In this part I wanted to find out at which shear strain between [1-100] and [11-20] the mean nearest-neighbour distance of Zr2SN2 (P6_3/mmc) reaches 2.238 Å, within 0.001 Å. To answer this I ran calculations with LDA in the unnamed plane-wave code. Only 0, +0.75, +1.5 and +2.25 % could be used as settings in my runs.

I began with a run at 0 %, which gave 2.241 Å. The starting setting was already at the limit of the range, and the value was too high, so only one direction was left to search. The run with +0.75 % gave 2.238 Å. Since this lies within the tolerance, I took it as the final result and stopped.